The biaxial strain in the (001) plane at which Ru3PbO8 (Cmmm) reaches a given volume per atom

The question here is what biaxial strain in the (001) plane brings the volume per atom of Ru3PbO8 (Cmmm) to 11.61 Å³, within 0.01 Å³. Runs with PBE in VASP 6.6.1 are used to find it. Calculations exist at -1.5, -1, -0.5 and 0 %. Settings in between were not run.

Starting at -1.5 %, the calculation gives 11.54 Å³. The value so far is too low. Since stretching a crystal usually gives it more volume, the next run uses -1 %, which gives 11.61 Å³. This is within the tolerance, and the search ends after two runs.